At which strain along [11-20] under uniaxial stress does the density of Sb8Te9 (R-3m) reach 6.584 g/cm³, within 0.004 g/cm³? I answer this with PBE+D3(BJ) calculations in VASP 6.6.1. The settings I can compute are limited to -2, -1, 0, +1 and +2 %.

The first run, at -2 %, gives 6.668 g/cm³. So far the result is too high. Because stretching a crystal usually lowers its density, the next run used 0 %. It gives 6.623 g/cm³.

A straight line through the last two runs reaches the target at about +1.7 %. The nearest available setting is +2 %, which gives 6.585 g/cm³. It matches the target of 6.584 g/cm³ within the tolerance. Search complete.

Below are the runs described above, listed from first to last.

| strain (%) | density (g/cm³) |
|---|---|
| -2 | 6.668 |
| 0 | 6.623 |
| 2 | 6.585 |